The question for Si5Ge (P3m1) is at which biaxial strain in the (0001) plane its minimum direct gap reaches 1.82 eV, within 0.03 eV. We answer it with G0W0@PBE calculations in ABINIT 10.8.3. The crystal structures used here had been relaxed beforehand with PBEsol. It is worth keeping in mind that the runs are limited to a fixed set of settings, namely 0, +0.75, +1.5 and +2.25 %.

The first run, at 0 %, gives 1.98 eV. Since the first run, made at the end of the range, gave a value that was too high, every setting that could lower it lies on the same side. We take +1.5 % next and find 1.61 eV. A linear estimate based on the last two runs places the target at roughly +0.65 %. At +0.75 %, the closest setting we can use, the result is 1.82 eV. This agrees with the target within the tolerance, which concludes the search.